The question here is at which biaxial strain in the (001) plane the band gap of KI (CsCl type) reaches 3.97 eV, within 0.01 eV. We answer it with HSEsol calculations in VASP. We relaxed the structures with PBE first and then ran the calculations on them. Runs can only be done at the following settings: 0, +1, +2 and +3 %.

At 0 %, the first calculation gives 4.13 eV. The first run already used the setting at one end of the range, and the result came out too high. That leaves only the settings on one side, so the next run uses +1 %, which gives 4.05 eV. A straight line through the last two runs reaches the target at about +2.0 %. The nearest available setting is +2 %, which gives 3.96 eV. The target of 3.97 eV is met within the tolerance, and the search ends here.